At what pressure does the lattice parameter a of TaVN2 (P-6m2) come to 2.8488 Å, within 0.0020 Å? To find out, calculations were run with r2SCAN in VASP. Calculations are available only at the settings 0, 3, 6 and 12 GPa.

A first calculation at 6 GPa gives a value of 2.8399 Å.

At this stage the value was too low. It is known that pressure usually shortens the lattice parameters. The search therefore turned to 3 GPa, and the result was 2.8485 Å. The result falls within the tolerance, which ends the search after two runs.